**Which of the crystals that contain tin meets the band gap requirement**

This memo describes a search among 10 crystals that contain tin for a crystal whose band gap is 2.5 eV, within 0.1 eV. Each candidate is calculated in turn with PBE+D3(BJ) in GPAW. Before these calculations, the structures were relaxed with PBEsol.

For each candidate, the mean atomic mass is already known and is given in the following table.

| candidate | mean atomic mass (u) |
|---|---|
| Si2GeSnO8 (Cmmm) | 31.29 |
| CdAg2SnSe4 (I-42m) | 95.34 |
| Li2CdSnSe4 (I-42m) | 70.11 |
| ZnSnO3 (R3c) | 46.42 |
| Sn2PbO3 (P2_1/m) | 82.10 |
| NaSnP (P6_3mc) | 57.56 |
| SiGe2Sn (R3m) | 73.01 |
| Zn2CdSnO4 (Pm) | 53.23 |
| CdSnBiSb (R3m) | 140.47 |
| Zn4Si2GeSnO12 (R3) | 35.05 |

Among crystals that contain tin, a higher mean atomic mass has mostly gone together with a smaller band gap in earlier results, and the search uses this to choose the next candidate.

We start with Li2CdSnSe4, which gives 1.3 eV. Since the value is too low, the next choice is Si2GeSnO8, with a lower mean atomic mass of 31.29 u. The result is 2.5 eV. This crystal meets the requirement, and the search ends here.